Tuning the uniaxial stress of SiC (P3m1) by changing the strain along [1-100] under uniaxial stress

Suppose we need the uniaxial stress of SiC (P3m1) to be -5.0 GPa, to within 0.9 GPa. At which strain along [1-100] under uniaxial stress does that happen? Calculations with PBEsol in VASP can tell us. Before you choose, check which settings are available. The calculations exist only for -2, -1, +1 and +2 %.

As a first run, we take +2 %. This gives 9.1 GPa.

So far the value is too high. Since more stretching needs more tensile stress, the next setting should lie on the side this points to, so we try -1 %. It gives -4.7 GPa.

Since this lies within the tolerance, no further runs are needed.